At which strain along [111] under uniaxial stress would the mean nearest-neighbour distance of LaAlO3 (cubic perovskite) come to 2.0607 Å, within 0.0010 Å? We answered this with PBE runs in SIESTA. Runs were possible only at -1.6, -0.8, 0, +0.8 and +1.6 %.

Starting at 0 %, we obtained 2.0692 Å. The result so far was too high. It is known that stretching a crystal usually moves its atoms apart, so -0.8 % was chosen next and gave 2.0639 Å. From a straight line through the last two points, the target lay at about -1.28 %. The run at -1.6 %, the nearest setting, gave 2.0586 Å. Between the neighbouring settings -1.6 % and -0.8 % the result passed the target of 2.0607 Å, but both values were outside the tolerance. We therefore recorded -1.6 %, whose value of 2.0586 Å was closest, and noted that a straight line between the two results reached the target at about -1.28 %.